The question is at which strain along [0001] under uniaxial stress the Fermi velocity of CdSnSb2 (P3m1) reaches 3.49 ×10⁵ m/s, within 0.01 ×10⁵ m/s. I answered it with PBE+rVV10L calculations in VASP. Keep in mind that runs are only possible at 0, +1, +2 and +3 %, so the answer has to be one of those settings.

First run: 0 %, giving 3.35 ×10⁵ m/s.

That first value was too low, and because it came from the setting at the edge of the range, there's just one direction left to try. +2 % came next and gave 3.49 ×10⁵ m/s. This one is inside the tolerance, which ends the search.